There are 12 candidates, all crystals of space group F-43m that contain arsenic. The goal is a density of 4.699 g/cm³, with a tolerance of 0.100 g/cm³. Calculations use PBEsol in VASP 6.6.1, one crystal at a time.

Below, each candidate appears with its known mean atomic mass.

| candidate | mean atomic mass (u) |
|---|---|
| GaAlAs2 | 62 |
| Al2SbAs | 63 |
| Ga2SbAs | 84 |
| CsRbAgAsCl6 | 61 |
| Ga2AsP | 61 |
| In2AsP | 84 |
| Al2AsP | 40 |
| Li5AsO | 18 |
| GaBAs2 | 58 |
| InAu4As | 163 |
| AlInAs2 | 73 |
| GaInAs2 | 84 |

Among crystals of space group F-43m that contain arsenic, a higher mean atomic mass mostly goes with a higher density. Earlier results show this. The choice of candidate follows it.

First up: CsRbAgAsCl6, with a calculated density of 3.787 g/cm³.

The value lies below the target. A candidate with a higher mean atomic mass is needed. AlInAs2, at 73 u, gives 4.757 g/cm³.

This crystal fits the requirement. No further candidates are needed.